At which biaxial strain in the (001) plane does the density of Pd2Se3S (P2_1) come to 6.452 g/cm³, within 0.007 g/cm³? We answer this with rev-vdW-DF2 calculations in VASP. Runs are possible only at -1.5, -0.75, 0, +0.75 and +1.5 %.

We start at 0 % and obtain 6.468 g/cm³. The value is too high. With one run the direction is unknown, so we try -1.5 %, which gives 6.399 g/cm³.

With the target between -1.5 % and 0 %, the next run is at -0.75 %, which gives 6.451 g/cm³. This is close enough to the target, and the search ends after three runs. Between the runs, linear interpolation places exactly 6.452 g/cm³ at about -0.706 %.